The question is simple to state: what biaxial strain in the (0001) plane gives PdTe2 (CdI2 type) a maximum zone-centre phonon frequency without LO shift of 174.9 cm⁻¹, to within 0.8 cm⁻¹? Calculations with PBEsol in GPAW 26.7.0 provide the answer. I can only run the calculation at the following settings: 0, +1.2, +2.4 and +3.6 %.

I start with a run at 0 % and obtain 185.1 cm⁻¹. Since I began at an extreme setting and the value was too high, every remaining candidate lies on one side of it. I therefore move to +1.2 % and obtain 180.6 cm⁻¹. Fitting a straight line through the two latest runs, I estimate +2.7 %. At +2.4 %, the closest setting available, the value is 175.1 cm⁻¹. That is close enough to the target of 174.9 cm⁻¹, and I stop after three runs.

For reference, here are all the runs from this section, in the order I carried them out.

| strain (%) | max. phonon at Γ, no LO shift (cm⁻¹) |
|---|---|
| 0 | 185.1 |
| 1.2 | 180.6 |
| 2.4 | 175.1 |